A wanted transverse speed of sound sought among crystals of three elements

The search concerns 15 crystals of three elements, of which one with a transverse speed of sound of 2.650 km/s (within 0.100 km/s) is wanted. Each transverse speed of sound is calculated separately with PBEsol in GPAW. Earlier calculations give the following values of the mean nearest-neighbour distance for the candidates.

| candidate | mean nearest-neighbour distance (Å) |
|---|---|
| K2GeF6 (P-3m1) | 2.0489 |
| HfTa3C4 (Pmmm) | 2.2272 |
| HfNiGe (half-Heusler) | 2.5101 |
| GaIn2Sb3 (Imm2) | 2.7037 |
| Al3PN2 (I-4m2) | 2.0043 |
| NbRhGe (half-Heusler) | 2.5596 |
| Al2PN (R3m) | 2.0320 |
| SrPbF4 (R-3m) | 2.5054 |
| Al2CoRu (Heusler) | 2.5221 |
| LiAsSe2 (P4/mmm) | 2.6292 |
| CaPbBi2 (P4/mmm) | 3.4308 |
| MgSiN2 (I-42d) | 1.8437 |
| TiTaSi2 (P-6m2) | 2.6507 |
| Cd2TeSe (R3m) | 2.6733 |
| BeCd2Se3 (I-4m2) | 2.4519 |

Earlier results for crystals of three elements indicate that a larger mean nearest-neighbour distance mostly comes with a lower transverse speed of sound, and the candidates are chosen with this in mind.

A transverse speed of sound of 5.509 km/s is obtained for the first candidate, MgSiN2. This is too high, so a crystal with a larger mean nearest-neighbour distance is taken next: GaIn2Sb3, with 2.7037 Å. It gives 2.037 km/s. The last two results, joined by a straight line, suggest a mean nearest-neighbour distance of about 2.5519 Å. Among those left, NbRhGe (2.5596 Å) is closest, and it gives 2.939 km/s. A mean nearest-neighbour distance of about 2.6058 Å is estimated for the target by a straight line through the last two points. LiAsSe2, with 2.6292 Å, comes nearest and yields 2.605 km/s. The target is met by this crystal, so no further candidates are examined.